Which strain along [1-100] under uniaxial stress brings Si4SnC5 (P3m1) to the wanted band gap?

Our target is a band gap of 1.403 eV for Si4SnC5 (P3m1), within 0.020 eV. We vary the strain along [1-100] under uniaxial stress and calculate each setting with HSE06 in VASP 6.6.1. We relax the crystal structures with PBE before these calculations. We restrict the search to -3, -2, -1 and 0 %, since the setup allows runs at these settings only.

At 0 %, the first calculation yields 1.563 eV. At the outermost setting the first run gives a value that is too high. The remaining candidates all lie on one side, and the next run, with -1 %, gives 1.399 eV. That meets the tolerance, and the search for 1.403 eV ends here.